Using PBE0@PBE in GPAW 26.7.0, candidates among 12 single layers are calculated one by one until one has an ionisation energy within 0.1 eV of 7.5 eV. The crystal structures were relaxed beforehand with another method, r2SCAN.

For each candidate, earlier calculations provide the band gap:

```
candidate     band gap (eV)
Cd2I2BrCl              4.21
BiBrO                  4.05
AlCl3                  7.88
Sn3BiSb5Te12           1.48
BaSb2Te4               1.86
In2SeS                 3.05
AlSe                   3.36
Ge3Sb2O9               6.34
Mg2Br3Cl               5.52
AlGa3Te4               2.37
GaS                    3.95
WSe2                   2.65
```

To choose the next candidate, use the trend seen earlier for single layers: those with a larger band gap mostly have a higher ionisation energy.

First comes Mg2Br3Cl. Its ionisation energy is 8.0 eV. That is too high, so a crystal with a smaller band gap comes next: Cd2I2BrCl, with a band gap of 4.21 eV. It gives 7.4 eV. That matches the target of 7.5 eV, and the search stops after two runs.